We look for the biaxial strain in the (100) plane that brings the density of ZrPtS4 (P2/m) to 6.21 g/cm³ (tolerance 0.01 g/cm³), using LDA in SIESTA 5.4.2. Runs are possible only at -3, -2, -1 and 0 %.

A run at 0 % opens the search with 6.13 g/cm³. Because stretching a crystal usually lowers its density, a value that is too low calls for a step toward -2 %. That run yields 6.28 g/cm³.

By a straight line through the two latest runs, the target falls at about -1.1 %. The closest setting, -1 %, yields 6.21 g/cm³. That is within the tolerance. The search ends after three runs.